Biaxial strain in the (11-20) plane and the mean nearest-neighbour distance of MgZn3O4 (P3m1)

At which biaxial strain in the (11-20) plane does the mean nearest-neighbour distance of MgZn3O4 (P3m1) reach 1.9863 Å, within 0.0010 Å? We answer this with PET-OMat-S calculations in UPET. Only the settings -2.4, -1.2, 0, +1.2 and +2.4 % are available for runs.

A first run at +1.2 % yields 2.0074 Å. The value so far is too high. Since stretching a crystal usually moves its atoms apart, the next setting is 0 %, which gives 1.9999 Å. A linear estimate from the last two points puts the target near -2.2 %. We run at -2.4 %, the closest setting, and get 1.9863 Å. This meets the target of 1.9863 Å within tolerance, and the search ends after three runs in total.